Data on Sc2AlBiO6 (R3): minimum direct gap versus biaxial strain in the (0001) plane

The search described below seeks the biaxial strain in the (0001) plane at which Sc2AlBiO6 (R3) has a minimum direct gap of 4.084 eV, within 0.020 eV, with every run done with HSEsol in VASP. The geometries were taken from an earlier relaxation with PBEsol. Runs are available at -2, -1, 0, +1 and +2 % and at no other settings, which means the setting in question can only be one of these.

A first calculation at 0 % yields 3.898 eV. The result falls short of the target, and a second point is needed to tell which way to move. At −1 %, the value is 3.990 eV. From a straight line through the last two runs, the target should be reached at about −2.0 %. The next run is therefore made at −2 %, the nearest setting available, and gives 4.081 eV. Since the value is within the tolerance, the search ends at this run, having used three runs in total.